## Screening crystals that contain magnesium for a target effective electron mass

We look among 10 crystals that contain magnesium for one with an effective electron mass of 0.165 mₑ, within 0.008 mₑ. Each candidate is calculated separately with PBE+D3(BJ) in GPAW. Each crystal structure was first relaxed with PBE, and the calculations started from these geometries. The band gap of every candidate is already known from previous calculations. The values are collected here:

```
candidate   structure  band gap (eV)
Mg3ZnO4          Cmmm           3.20
MgSiO3            R32           4.86
MgZnGe2O6        C2/c           2.42
MgZnCdS3         P3m1           1.69
MgZnCdTe3        P3m1           0.98
Mg3HgS4          P3m1           1.34
MgZn2CdO4          P1           0.90
MgZn3Se4           Cm           1.40
MgZn2CdSe4      P-42m           1.21
MgZn3O4            Cm           1.27
```

In earlier work on crystals that contain magnesium, crystals with a larger band gap mostly had a larger effective electron mass. We rely on this trend, within crystals that contain magnesium, to pick the next candidate. For Mg3ZnO4, the first crystal we calculate, the effective electron mass is 0.299 mₑ. That is too high, so the next candidate has a smaller band gap: MgZn3Se4, with 1.40 eV. It gives 0.115 mₑ. A straight line through the last two results puts the target at a band gap of about 1.89 eV. Of the crystals left, MgZnCdS3 comes nearest (1.69 eV), and it gives 0.185 mₑ. At this point the search has to stop. We were aiming for 0.165 mₑ, and the rule we followed, together with what the calculations gave, narrows the band gap to between 1.40 eV and 1.69 eV. No untried candidate sits in that interval. Of all three runs, the one for MgZnCdS3 came nearest, at 0.185 mₑ.